**Crystals that contain mercury: selection by band gap**

For 8 crystals that contain mercury, the question is which one reaches a band gap of 1.2 eV within 0.1 eV. One candidate after another is calculated with mBJ, using VASP 6.6.1. The geometries come from an earlier relaxation with PBEsol.

Known values of the mean atomic mass for all candidates appear in the table below.

```
candidate,structure,mean atomic mass (u)
Zn2HgTeSe2,P3m1,103
HgF2,rutile,80
Cd2HgTe2Se,P3m1,127
K2HgSnTe4,I-42m,113
HgCdSe2,R3m,118
MgHg4S5,I-4m2,99
Rb2HgO2,I4/mmm,81
Hg4TeSe3,P-43m,146
```

Among crystals that contain mercury, a higher mean atomic mass has mostly gone with a smaller band gap in earlier results. The choice of candidate follows this. The first candidate is K2HgSnTe4, with a calculated band gap of 0.9 eV. Because the last result is too low, Zn2HgTeSe2 is chosen next for its lower mean atomic mass, 103 u. It yields 1.1 eV. The result matches the target of 1.2 eV within the tolerance, so this is the crystal that was looked for.